Goal of this search: a density of 5.004 g/cm³ for SiGe5Sn2 (I-42m), with a tolerance of 0.008 g/cm³. The setting varied is biaxial strain in the (001) plane. Calculations use GFN1-xTB in tblite 0.8.0. For this search, the available settings are -2, -1, 0, +1 and +2 %. Values in between cannot be calculated.

First try: -1 %. This gives 5.123 g/cm³.
Our value is too high. Because stretching a crystal usually lowers its density, the search moves toward +1 %. That run gives 5.043 g/cm³.
By a straight line through the last two points, the target lies at about +2.0 %. The run at +2 %, the nearest setting, gives 5.007 g/cm³.
This is within the tolerance. The search ends.

For reference, every run is listed below in sequence.

\begin{tabular}{lr}
\hline
strain (\%) & density (g/cm³) \\
\hline
-1 & 5.123 \\
1 & 5.043 \\
2 & 5.007 \\
\hline
\end{tabular}